The aim is the biaxial strain in the (001) plane at which ZnAl2O4 (spinel) has a density of 4.34 g/cm³ (tolerance 0.01 g/cm³). Runs were done with PBE in VASP 6.6.1. The setting can only take the values -3, -1.5, 0, +1.5 and +3 %.

The initial calculation at 0 % gives 4.45 g/cm³. Current result: too high. Stretching a crystal usually lowers its density, so the correction points one way, and +1.5 % is the next run. It gives 4.39 g/cm³. From a linear estimate the target lies at about +2.7 %, so next is +3 %, the closest available. It gives 4.34 g/cm³. The target was 4.34 g/cm³, and this result is within the tolerance, which ends the search.